The question is which of 10 films with (010) faces that contain carbon has a surface energy of 1.296 J/m², within 0.100 J/m². I answer it by calculating the candidates one after another with PBEsol in VASP 6.6.1. Here are the known values of the mean nearest-neighbour distance for the candidates, taken from earlier calculations.

| candidate | crystal structure | film | mean nearest-neighbour distance (Å) |
|---|---|---|---|
| ZrHf2CN2(010) | Imm2 | 6.8 Å | 2.2073 |
| Si3GeC2(010) | Cc | 5.0 Å | 1.9394 |
| KCSN(010) | Pbcm | 6.6 Å | 1.6854 |
| Zr3Hf3SiC2N3(010) | Cm | 15.0 Å | 2.2066 |
| TaNbVC3(010) | Imm2 | 6.6 Å | 2.0943 |
| ZrHf3CN(010) | Amm2 | 11.3 Å | 2.2151 |
| HfTi2CN2(010) | Imm2 | 8.7 Å | 2.0769 |
| Rb4PdPtC4(010) | C2/m | 8.0 Å | 2.0771 |
| Mo2C(010) | Pbcn | 9.0 Å | 2.0669 |
| SiC(010) | Cm | 7.4 Å | 1.7557 |

To choose the next candidate, I relied on earlier results for films with (010) faces that contain carbon: in these, a larger mean nearest-neighbour distance mostly comes with a higher surface energy.

I started with Si3GeC2(010). Its surface energy comes out as 1.550 J/m².

Above target, so the next candidate is SiC(010), with a smaller mean nearest-neighbour distance of 1.7557 Å. It gives 1.276 J/m².

I therefore ended the search here, since this is the crystal I set out to find.